Among 11 crystals that contain sulfur, we looked for one with a density of 3.8 g/cm³, allowing 0.2 g/cm³, and evaluated the candidates one by one with PBE in the unnamed code. We already had the mean atomic mass of each candidate, listed here.

```json
[
  {"candidate": "Au2S3", "structure": "P6/mmm", "mean atomic mass (u)": 98.0},
  {"candidate": "GaS2", "structure": "P6/mmm", "mean atomic mass (u)": 44.6},
  {"candidate": "TaAgS2", "structure": "P6/mmm", "mean atomic mass (u)": 88.2},
  {"candidate": "Sc2SnS", "structure": "P4/mmm", "mean atomic mass (u)": 60.2},
  {"candidate": "MnS", "structure": "zinc blende", "mean atomic mass (u)": 43.5},
  {"candidate": "Pt3S2", "structure": "P-3m1", "mean atomic mass (u)": 129.9},
  {"candidate": "WS2", "structure": "I-4m2", "mean atomic mass (u)": 82.7},
  {"candidate": "ZnS3", "structure": "Fm-3m", "mean atomic mass (u)": 40.4},
  {"candidate": "WS2", "structure": "P6/mmm", "mean atomic mass (u)": 82.7},
  {"candidate": "Mg3NiS4", "structure": "I4/mmm", "mean atomic mass (u)": 32.5},
  {"candidate": "Au2S3", "structure": "R-3m", "mean atomic mass (u)": 98.0}
]
```

For crystals that contain sulfur, earlier results show a higher density mostly where the mean atomic mass is higher, so this trend guides the search.

The first candidate is TaAgS2, whose density comes out as 6.1 g/cm³. Too high, so a lower mean atomic mass was needed next. Sc2SnS, with a mean atomic mass of 60.2 u, yields 4.3 g/cm³. Joining the last two results by a straight line suggests a mean atomic mass of roughly 52.4 u. The closest remaining candidate is GaS2, at 44.6 u, which yields 3.8 g/cm³. With this the target of 3.8 g/cm³ is met within the tolerance, and this crystal is the answer.